Here the task is to find which biaxial strain in the (001) plane gives Pt2Ru3 (I4/mmm) a volume per atom of 14.66 Å³, within 0.01 Å³, and SevenNet-l3i5 calculations in SevenNet do the work. What we have to work with is a fixed set of settings, namely -0.8, 0, +0.8 and +1.6 %.

Our opening run at 0 % yields 14.74 Å³.

What we have so far is too high. Physics helps here: stretching a crystal usually gives it more volume. Following that, the next setting is -0.8 %, and it gives 14.66 Å³. That is within the tolerance of the target, so the search stops here.